# Finding the biaxial strain in the (0001) plane at which MgSiO3 (R-3) reaches a target density

To find out at which biaxial strain in the (0001) plane the density of MgSiO3 (R-3) equals 3.863 g/cm³ to within 0.020 g/cm³, a series of PET-OMat-S calculations was run in UPET 0.3.1. Only the settings -3, -1.5, 0, +1.5 and +3 % were available for the runs.

The first run, at 0 %, gives 3.676 g/cm³. It is known that stretching a crystal usually lowers its density. As the current value was too low, this pointed towards −1.5 %, and that run returned 3.765 g/cm³. The last two runs give a straight line that meets the target at roughly −3.2 %, and the run at the closest available setting, −3 %, gives 3.855 g/cm³. This value is sufficiently close to the target, and so no further runs were needed.